The question for SiC (wurtzite) is at which share of C replaced by Ge its bulk modulus reaches 162.30 GPa, within 7.00 GPa. We answer it with r2SCAN calculations in VASP 6.6.1. The setup allows runs at 0, 33.3, 66.7, 83.3 and 100 % only, and nothing in between.

Our first calculation was done at 0 %. It gives 227.69 GPa. The first run already used the setting at the end of the range, and its value came out too high. Only settings on one side remain, so the next run used 33.3 %, which gave 159.44 GPa. This lies close enough to the target value of 162.30 GPa, so no further runs are needed.